**Search among films with (110) faces for a target minimum direct gap**

This search determines which of 8 films with (110) faces reaches a minimum direct gap of 2.83 eV within 0.08 eV. The minimum direct gap is obtained with RPBE in SIESTA, for one candidate per run.

Earlier calculations give the following values of mean nearest-neighbour distance for the candidates.

```
candidate,crystal structure,film,mean nearest-neighbour distance (Å)
BSb(110),zinc blende,3.7 Å,2.2316
SiGeO4(110),I4_1md,4.3 Å,1.7725
ZrSiO4(110),I4_1/amd,7.0 Å,1.7478
TiO2(110),rutile,9.9 Å,1.9111
AlN(110),zinc blende,6.2 Å,1.8450
Sn4PbTe5(110),I4/mmm,6.4 Å,3.0187
KNaAu2(110),P4/mmm,5.3 Å,3.1463
LuN(110),rock salt,10.1 Å,2.2569
```

Selection rule, valid for films with (110) faces: a larger mean nearest-neighbour distance mostly indicates a smaller minimum direct gap, according to earlier results.

For LuN(110), the first crystal calculated, the minimum direct gap comes out as 0.81 eV.

The value is too low. ZrSiO4(110), with its smaller mean nearest-neighbour distance of 1.7478 Å, is calculated next and yields 4.10 eV.

The two most recent results, on a straight line, reach the target at a mean nearest-neighbour distance of approximately 1.9443 Å. Calculated next: TiO2(110) (1.9111 Å), with 1.30 eV.

Linear estimate: target at mean nearest-neighbour distance ≈ 1.8219 Å. Nearest remaining candidate: AlN(110), mean nearest-neighbour distance 1.8450 Å. Result: 2.81 eV.

The value lies within the tolerance around the target of 2.83 eV, so this crystal is the one sought.